This memo covers a search through 12 antimony-doped crystals for a substitution energy of 6.00 eV, with a tolerance of 0.20 eV. I run PET-OMat-S+D3(BJ) calculations in UPET on one candidate at a time.

I collected the change in volume per atom of the candidates from earlier calculations in the following table.

| candidate | crystal structure | defect | change in volume (%) |
|---|---|---|---|
| WMoSe3S | P3m1 | Sb-doped, cell of 36 atoms | 2.21 |
| MgZnSe2 | P3m1 | Sb-doped, cell of 36 atoms | 1.62 |
| In3AgP2Te2 | P-4m2 | Sb-doped, cell of 32 atoms | 1.17 |
| GaAs | zinc blende | Sb-doped, cell of 32 atoms | 1.47 |
| MoTeSe | P-6m2 | Sb-doped, cell of 24 atoms | -0.51 |
| SiO2 | P4_2/mnm | Sb-doped, cell of 24 atoms | 6.13 |
| Sn2SeS3 | P3m1 | Sb-doped, cell of 24 atoms | 0.21 |
| ZrHf2Se4S2 | P3m1 | Sb-doped, cell of 36 atoms | 0.28 |
| WMo3TeS7 | P3m1 | Sb-doped, cell of 36 atoms | 1.82 |
| TiSn3Se5S3 | P3m1 | Sb-doped, cell of 36 atoms | -0.07 |
| ZrSnSeS3 | P3m1 | Sb-doped, cell of 24 atoms | 0.26 |
| BiSe | P-3m1 | Sb-doped, cell of 36 atoms | -0.43 |

Among antimony-doped crystals, a larger change in volume per atom has mostly gone with a higher substitution energy in earlier results, so I chose the next candidate on that basis.

1. First run: Sb-doped MgZnSe2, giving 2.31 eV.
2. Since the result is below the target, I picked a crystal with a larger change in volume per atom: Sb-doped WMoSe3S, at 2.21 %. It gives 4.38 eV.
3. Below the target, so next comes Sb-doped SiO2, whose change in volume per atom is larger at 6.13 %. It gives 7.29 eV.

I am closing this search without a match after three runs. To reach 6.00 eV, the results and the search rule put the required change in volume per atom between 2.21 % and 6.13 %, and I have no untried candidate in that interval. The nearest result came from Sb-doped SiO2, with 7.29 eV.